Our candidates are 12 crystals that contain indium. The goal is a Young's modulus of 74 GPa, within 1 GPa. Each calculation uses PBEsol in SIESTA 5.4.2 and covers one crystal. Earlier calculations give the mean nearest-neighbour distance of each candidate. Here they are.

\begin{tabular}{lrr}
\hline
candidate & structure & mean nearest-neighbour distance (Å) \\
\hline
Li3In & Fm-3m & 2.857 \\
In5As2N3 & I-4m2 & 2.305 \\
InCuTe2 & P3m1 & 2.644 \\
In5Sb3As2 & I-4m2 & 2.742 \\
MgIn3 & Cu3Au type & 3.238 \\
InCuSeS & Pmm2 & 2.375 \\
La3InSi & Pm-3m & 3.039 \\
InAlSb2 & R3m & 2.716 \\
In2AsN & P-4m2 & 2.343 \\
ZnInCdCuS4 & I-4 & 2.355 \\
AlInF6 & R-3 & 1.863 \\
Li2InAu & F-43m & 2.799 \\
\hline
\end{tabular}

We can lean on earlier results for crystals that contain indium. In those, crystals with a larger mean nearest-neighbour distance mostly had a lower Young's modulus. The choice follows this trend.

1. First candidate: Li3In. Its Young's modulus is 43 GPa.
2. We are below the target. So we look for a smaller mean nearest-neighbour distance. In5As2N3, at 2.305 Å, gives 73 GPa.

This is the crystal we were looking for.